Our question: at what biaxial strain in the (001) plane does the in-plane stress of Ge3Sn2Se4S (Cm) reach −1.1 GPa, within 0.1 GPa? We answer it with r2SCAN calculations in VASP. We can only run the calculation at a fixed set of settings. These are -1, -0.5, +0.5 and +1 %.

First try: +0.5 %. This gives 0.5 GPa. So far the value is too high. Since more stretching needs more tensile stress, the search moves to −0.5 %. That run gives −0.5 GPa.

A linear estimate from the last two runs puts the target near −1.10 %. We take the closest setting we have, −1 %. The result is −1.1 GPa. This is close enough to the target of −1.1 GPa. We stop here.